# Which share of Ge replaced by Ga yields the wanted lattice parameter a for Ge3C (P-4m2)

At what share of Ge replaced by Ga does Ge3C (P-4m2) have a lattice parameter a of 3.556 Å, within 0.001 Å? MACE-MPA-0 runs in MACE are used to find out. At 0, 4.17, 8.33 and 16.67 % a run is possible, and at no other setting.

A first calculation at 16.67 % returns 3.561 Å.

Already at an end of the range, the first run gave a value that is too high. That leaves settings on one side only. Next is 8.33 %, which gives 3.557 Å. Here the search ends, since the result is within the tolerance.